One at a time, 11 crystals of four elements are calculated with PET-MAD-S 1.6+D3(BJ) in UPET until one gives a longitudinal speed of sound of 6.058 km/s within 0.200 km/s.

Each candidate's mean atomic mass, available beforehand, is tabulated below.

| candidate | structure | mean atomic mass (u) |
|---|---|---|
| AlCd2AgTe4 | I-42m | 108.8 |
| BeCdSeS | P3m1 | 58.1 |
| AlIn2As2P | Cm | 72.9 |
| Al2GaBN4 | I-42m | 23.8 |
| Mg2HgTe2Se | Imm2 | 97.2 |
| K4Ag2BiAs | Amm2 | 82.0 |
| Sc2In2Sb3F3 | C2 | 74.2 |
| Y2ScInN4 | I-4m2 | 49.2 |
| SiSn2PbO8 | Cmmm | 50.1 |
| TaNb2VO10 | P1 | 41.3 |
| Ba2TiSnO6 | P4/mmm | 53.7 |

For crystals of four elements, earlier results show that a higher mean atomic mass mostly goes with a lower longitudinal speed of sound. This trend guides the choice of the next candidate.

1. First in line is BeCdSeS, with a longitudinal speed of sound of 4.565 km/s.
2. Since the value is too low, TaNb2VO10 is tried next, having a lower mean atomic mass of 41.3 u. It yields 6.183 km/s.

With this, the crystal sought is found after two runs.